A minimum direct gap to order: choosing from crystals of three elements

Among 13 crystals of three elements, I looked for a minimum direct gap of 1.8 eV to within 0.2 eV, calculating one candidate at a time with LDA in VASP. All structures were first relaxed with PBE, and the calculations start from those. Here is the mean atomic mass of each candidate, known in advance:

| candidate | structure | mean atomic mass (u) |
|---|---|---|
| BaTiO3 | cubic perovskite | 46.64 |
| Hf2SnO6 | Immm | 63.52 |
| ScAlO3 | R3c | 23.99 |
| CsAlH4 | I-4m2 | 27.32 |
| Si5GeN8 | Pm | 23.22 |
| LiInSe2 | I-42d | 69.93 |
| TlClO4 | F-43m | 50.64 |
| In2CdSe4 | I-4 | 93.99 |
| ZnCd4S5 | Imm2 | 67.53 |
| Cu3AgBr4 | P-43m | 77.27 |
| TiSiO4 | C2 | 23.32 |
| Si4GeSn | Imm2 | 50.61 |
| KInTe2 | I4/mcm | 102.28 |

In earlier results for crystals of three elements, a higher mean atomic mass is mostly paired with a smaller minimum direct gap. I used that pattern to decide which candidate to try. The search opens with ScAlO3, whose minimum direct gap turns out to be 4.7 eV. The result is above the target, so I picked LiInSe2, whose mean atomic mass is higher at 69.93 u. It gives 1.4 eV. Fitting a straight line to the last two results suggests a mean atomic mass of about 64.36 u. The nearest remaining candidate, Hf2SnO6 with 63.52 u, gives 1.8 eV. So this is the crystal the search was meant to find.